The aim is to determine the strain along [0001] under uniaxial stress at which the transverse strain of GaBO3 (R-3c) reaches −0.274 % to within 0.030 %. The question is addressed through calculations with PBEsol in VASP. Runs were possible at -1.6, -0.8, +0.8 and +1.6 % only, and the discussion below is confined to these settings.

The first calculation, at −0.8 %, gives 0.150 %. At +0.8 %, the calculation gives −0.146 %. This setting was selected because the preceding value was too high and because a crystal that is stretched in one direction usually shrinks across it. Drawing a straight line through the two most recent results, the target would be met at approximately +1.49 %. The calculation is therefore made at +1.6 %, the nearest available setting, and gives −0.289 %. With this result, the target of −0.274 % is met within the tolerance, and the search concludes after three runs.